Strain along [111] under uniaxial stress required for a target volume per atom of Y3ZnTlP4 (P-43m)

The strain along [111] under uniaxial stress is sought at which Y3ZnTlP4 (P-43m) has a volume per atom of 30.256 Å³ within 0.008 Å³. Each run is a PBE calculation in GPAW. Runs can be performed at -1.6, -0.8, 0, +0.8 and +1.6 % and at no other setting.

Starting at -1.6 % gives 30.132 Å³.

The value so far is too low. Since stretching a crystal usually gives it more volume, the next setting is -0.8 %, which gives 30.176 Å³.

A linear estimate from the last two runs puts the target near +0.65 %. The closest setting available is +0.8 %, which gives 30.255 Å³.

The result is within the tolerance, so the search stops here, after three runs.